**Using biaxial strain in the (001) plane to adjust the mean nearest-neighbour distance of TaVO4 (I4_1md)**

The question is this. At which biaxial strain in the (001) plane does the mean nearest-neighbour distance of TaVO4 (I4_1md) reach 1.9779 Å, within 0.0020 Å? We answer it with calculations using PET-OMat-S in UPET. Only a fixed set of settings can be run: -2, -1, 0, +1 and +2 %.

We start at 0 %. The result is 1.9859 Å. Here the result is too high. Since stretching a crystal usually moves its atoms apart, we can tell where to look rather than guess. The next run uses -1 %, and it yields 1.9765 Å. That is close enough to 1.9779 Å, and we can stop here. For exactly 1.9779 Å, interpolation between the runs suggests a setting of about -0.85 %.